For MgO (wurtzite), the biaxial strain in the (11-20) plane is varied until the volume per atom lies within 0.030 Å³ of 11.335 Å³. The volume per atom at each setting is calculated with SCAN in VASP. Runs are available only at -3, -1.5, 0, +1.5 and +3 %.

At 0 %, the starting point, the result is 11.638 Å³. The current value is too high, and stretching a crystal usually gives it more volume. This points to -1.5 % as the next setting. It gives 11.475 Å³.

A linear estimate from the last two runs puts the target near -2.8 %. The closest setting available is -3 %, and it yields 11.334 Å³. This meets the target of 11.335 Å³ within the allowed deviation. No further runs are needed.